The task: among 12 crystals of three elements, find one with an effective electron mass of 0.49 mₑ, within 0.03 mₑ. Each candidate is calculated in turn with GLLB-SC in GPAW. The geometry was not relaxed here. That step used r2SCAN beforehand.

We start from earlier calculations. They give the following band gap for the candidates.

\begin{tabular}{lrr}
\hline
candidate & structure & band gap (eV) \\
\hline
K2SnBr6 & Fm-3m & 2.690 \\
BaHI & P4/nmm & 5.060 \\
ZnCd3Te4 & Pm & 1.363 \\
Cd2PbSe3 & P3m1 & 1.831 \\
HfGe2N4 & spinel & 4.146 \\
BaTiO3 & cubic perovskite & 3.744 \\
Cd5Se4S & R3m & 1.440 \\
Hf3Si3N8 & Imm2 & 3.174 \\
CaTiO3 & cubic perovskite & 4.021 \\
Al2GaN3 & C222 & 5.133 \\
K4HgP2 & R-3m & 3.054 \\
Si2GeC & I-42d & 1.040 \\
\hline
\end{tabular}

Earlier results for crystals of three elements show a trend. Those with a larger band gap mostly have a larger effective electron mass. This guides the choice.

The first candidate is K2SnBr6. Its effective electron mass comes out at 0.38 mₑ.

Below target, so the search turns to a larger band gap. Hf3Si3N8 has 3.174 eV and gives 0.47 mₑ.

This is close enough to 0.49 mₑ. The answer is Hf3Si3N8, with 0.47 mₑ, after two runs.